## Selecting from crystals that contain mercury a crystal with a chosen band gap

Among 9 crystals that contain mercury, we look for one whose band gap is 1.70 eV, to within 0.07 eV. Each candidate is calculated in turn with HSE06, using VASP. Before these calculations were made, the structures were relaxed with r2SCAN, a different method.

Before any calculation, we have the mean atomic mass of each candidate, as listed below.

\begin{tabular}{lrr}
\hline
candidate & structure & mean atomic mass (u) \\
\hline
Cu2HgGeTe4 & Ama2 & 114 \\
Cd4Hg2TeSe5 & P3m1 & 114 \\
NaGaHg2Se3S & Cm & 95 \\
Hg3TeSe2 & P-3m1 & 148 \\
ZnCdHgS3 & Imm2 & 79 \\
AlHgSbS & R3m & 95 \\
Cu2HgSiS4 & I-42m & 61 \\
CaHgO2 & R-3m & 68 \\
CdHg3Te4 & P-43m & 153 \\
\hline
\end{tabular}

Among crystals that contain mercury, a higher mean atomic mass has mostly gone together with a smaller band gap in earlier results, and the search makes use of this.

For Hg3TeSe2, the first candidate, the calculation gives a band gap of 0.00 eV.

Too low. Following the rule of thumb, we choose NaGaHg2Se3S, whose mean atomic mass of 95 u is lower, and find 1.23 eV.

By a linear estimate the target should lie at a mean atomic mass of about 75 u. No remaining candidate is closer than ZnCdHgS3, at 79 u, and its result is 1.69 eV.

With this, the crystal that matches the target of 1.70 eV has been found.